### A search over the biaxial strain in the (001) plane for a target volume per atom of ZnS (zinc blende)

Calculations with PBEsol in Quantum ESPRESSO are used to find a biaxial strain in the (001) plane for ZnS (zinc blende). At that setting, the volume per atom should equal 19.37 Å³ within 0.02 Å³. Calculations are available only at the following settings: 0, +0.8, +1.6 and +2.4 %.

A first calculation at 0 % yields 19.15 Å³. So far the result is too low. It is known that stretching a crystal usually gives it more volume. The search therefore moves to +0.8 %. The value there is 19.27 Å³. Drawing a straight line through the last two points, we expect the target near +1.47 %. The run at +1.6 %, the nearest setting, gives 19.38 Å³. The target of 19.37 Å³ is thus met. The search required three runs.